### Selecting from crystals of space group I-4 by linear thermal expansion coefficient at 300 K

Of 11 crystals of space group I-4, one was sought with a linear thermal expansion coefficient at 300 K of 5.9 ×10⁻⁶/K, within 0.3 ×10⁻⁶/K. The linear thermal expansion coefficient at 300 K was calculated candidate by candidate, using PBEsol in Quantum ESPRESSO.

The table below records the shear modulus of the candidates, taken from earlier calculations.

```
candidate,shear modulus (GPa)
Ga2CdSe4,20.48
BAsO4,40.98
AlPO4,21.23
In2CdSe4,15.58
ZnAl2Se4,25.82
AlPSe4,13.96
BNO4,98.44
Ca2WMoO8,34.48
BPO4,59.66
Al2HgS4,22.32
HgAl2Se4,20.21
```

Earlier results for crystals of space group I-4 showed that those with a higher shear modulus mostly had a smaller linear thermal expansion coefficient at 300 K. This guided the choice of candidates.

The first crystal calculated was In2CdSe4, with a result of 9.2 ×10⁻⁶/K. Above target, so the search went to BAsO4, whose shear modulus of 40.98 GPa is higher. Result: 6.2 ×10⁻⁶/K. That matched the target of 5.9 ×10⁻⁶/K within the tolerance, and the search among crystals stopped here.